Here we search for one setting. What biaxial strain in the (001) plane brings the mean nearest-neighbour distance of AlGa3P4 (Amm2) to 2.3690 Å? We accept any result within 0.0010 Å. The runs use VASP with PBEsol. Runs are possible at -1.5, -0.75, 0, +0.75 and +1.5 %, and at no other setting.

Our starting point is 0 %. There the value is 2.3566 Å. So far the value is too low. Since stretching a crystal usually moves its atoms apart, the search moves to +1.5 %. That run gives 2.3691 Å. This is within the tolerance, and the search ends. In total we made two runs. An interpolation between runs puts exactly 2.3690 Å at roughly +1.488 %.